At which biaxial strain in the (100) plane does the mean nearest-neighbour distance of Hf2VWO8 (Cmmm) come to 1.979 Å, within 0.001 Å? PBEsol calculations in the unnamed code were used to find out. The available runs covered -1, 0, +1 and +2 %, and nothing in between or beyond.

At -1 %, the initial run yielded 1.972 Å.

The last result was too low. The next setting, 0 %, was chosen on the side indicated by the fact that stretching a crystal usually moves its atoms apart. It gave 1.976 Å.

A straight line through the last two runs reached the target at about +0.8 %. The nearest available setting was +1 %, which gave 1.979 Å.

At +1 %, the value of 1.979 Å was within tolerance, and the search ended after three runs.